This search looked for a crystal among 11 crystals of three elements whose minimum direct gap was 3.04 eV to within 0.10 eV. Each candidate was calculated separately with HSE06@PBE in GPAW. Before these calculations, the structures had been relaxed with LDA. For each candidate, the mean atomic mass was known beforehand:

\begin{tabular}{lrr}
\hline
candidate & structure & mean atomic mass (u) \\
\hline
SnSiO4 & Cmmm & 35 \\
LiNbO3 & R3c & 30 \\
ZrGeO4 & Cmmm & 38 \\
AlInO3 & C2/m & 38 \\
AlInO3 & R32 & 38 \\
SiSe2O6 & P2\_1/c & 31 \\
Zn2CdS3 & P3m1 & 57 \\
Pb2SeS & R-3m & 131 \\
SrZrN2 & R-3m & 52 \\
Li2SeO3 & Cc & 23 \\
PbZrO3 & cubic perovskite & 69 \\
\hline
\end{tabular}

Among crystals of three elements, a higher mean atomic mass had mostly gone with a smaller minimum direct gap in earlier results, and the choice was guided by this.

The search began with Li2SeO3, whose minimum direct gap came out as 5.36 eV.

The result was above the target, so the next candidate had a higher mean atomic mass. This was PbZrO3 (69 u), which gave 3.49 eV.

Being too high, the value called for a crystal with a higher mean atomic mass. Pb2SeS, at 131 u, was chosen and gave 0.48 eV.

The search ended without a match. Based on the results so far and the rule that guided the search, the wanted crystal was expected to have a mean atomic mass between 69 u and 131 u, but none of the untried candidates fell in that range. The closest result was that of PbZrO3, at 3.49 eV.